## Dependence of the lattice parameter a of V (bcc) on the share of V replaced by Cr

The aim is to find the share of V replaced by Cr at which the lattice parameter a of V (bcc) reaches 2.9358 Å, within 0.0080 Å. Calculations with r2SCAN+rVV10 in VASP are used to answer this. Calculations are available only at the settings 0, 25, 50, 75 and 100 %.

The first run, at 0 %, gives 2.9783 Å. First run: extreme setting, value too high. Only the settings on one side remain, so 25 % comes next. Result: 2.9308 Å.

The result falls within the tolerance, which ends the search after two runs. Interpolation between the runs suggests that 2.9358 Å is reached precisely at about 22.4 %.